In this search, the setting that changes is the strain along [010] under uniaxial stress, and the goal is a mean nearest-neighbour distance of 2.5443 Å for ZrW3Si4 (Pmm2), within 0.0005 Å. All runs use PBEsol in GPAW 26.7.0. The calculations can only be carried out at a fixed set of settings, namely -0.5, 0, +0.5 and +1 %.

A first calculation at 0 % yields 2.5474 Å.
It is known that stretching a crystal usually moves its atoms apart. Because the result obtained so far is too high, the next run uses −0.5 %, and it yields 2.5444 Å.
The target of 2.5443 Å has now been reached closely enough, and the search finishes after two runs.